Using GPAW with PW91, we search for the biaxial strain in its plane at which the minimum direct gap of SnSe (single layer) equals 1.161 eV within 0.020 eV. The set of available settings is limited to -2, -1, 0, +1 and +2 %.

The first run, at 0 %, gives 1.009 eV. The result is below the target. To find which way to go, we make a second run at -1 %, which gives 0.930 eV. From a straight line through the two most recent points, the target lies near +1.9 %. At +2 %, the nearest available setting, the result is 1.170 eV. This is within the tolerance, so the search stops here.